# A crystal with a chosen minimum direct gap among crystals of space group P3m1 that contain sulfur

We looked for a crystal among 13 crystals of space group P3m1 that contain sulfur whose minimum direct gap is 2.600 eV, within 0.060 eV, calculating one candidate at a time using HSE06@PBE in GPAW. The crystal structures were relaxed beforehand with PBEsol, a different method from the one used for the values here. We already know the mean atomic mass for all candidates, as shown below.

| candidate | mean atomic mass (u) |
|---|---|
| Cd4Hg2SeS5 | 90.8 |
| Zn3Cd3SeS5 | 64.4 |
| MgHg2PbS4 | 95.1 |
| Cd8SeS7 | 75.2 |
| MgZn5Te2S4 | 61.2 |
| Zn5Cd3S8 | 57.5 |
| Zn2Pb2SeS3 | 90.0 |
| MgCd5S6 | 64.9 |
| Be3HgSe2S2 | 56.2 |
| Zn6Se5S | 68.3 |
| Pb2TeS | 143.5 |
| Al2CS | 24.5 |
| Zn3CdSe2S2 | 66.3 |

For crystals of space group P3m1 that contain sulfur, previous calculations suggest a simple rule: where the mean atomic mass is higher, the minimum direct gap is mostly smaller. The next candidate is picked accordingly.

The search begins with Zn3CdSe2S2, which gives 1.728 eV. The result lies below the target. We therefore moved to a lower mean atomic mass and tried Al2CS (24.5 u), which gives 3.253 eV. A linear estimate from the last two results points to a mean atomic mass near 42.4 u. The closest remaining candidate is Be3HgSe2S2, at 56.2 u, which yields 2.418 eV. After three runs, the search stops without a match. Going by the results so far and the rule that guided the search, the crystal we want should have a mean atomic mass between 24.5 u and 56.2 u, but none of the candidates not yet computed falls in that range. The closest result came from Be3HgSe2S2, at 2.418 eV.